We're looking among 12 crystals that contain barium for one with a refractive index of 1.602, give or take 0.020. Each candidate is calculated with PBE in Quantum ESPRESSO 7.5, one after the other. Each candidate's band gap is already known from earlier calculations, and the table shows them.

| candidate | band gap (eV) |
|---|---|
| BaClF (P4/nmm) | 5.44 |
| BaNa2MgP2O8 (P-3) | 5.02 |
| BaSrCl2F2 (Imma) | 5.68 |
| Ba3PbF8 (Pm-3m) | 5.41 |
| BaO2 (I4/mmm) | 2.34 |
| BaSr3F8 (Pm-3m) | 6.50 |
| Ba3CaBr8 (Pm-3m) | 3.87 |
| BaCdF4 (P4/mmm) | 3.78 |
| Ba2MgWO6 (Fm-3m) | 2.88 |
| BaS2 (C2/c) | 1.56 |
| BaBr2 (fluorite) | 4.54 |
| Ba2TaBiO6 (Pmm2) | 2.06 |

Among crystals that contain barium, a larger band gap has mostly gone with a lower refractive index in earlier results, so we can use the band gap as a guide. Let's begin with Ba3CaBr8. Its refractive index is 1.821. We're over the target, so the next candidate should have a larger band gap. Ba3PbF8 has 5.41 eV, and it comes out at 1.596. So this crystal is the match, and the search ends after two runs.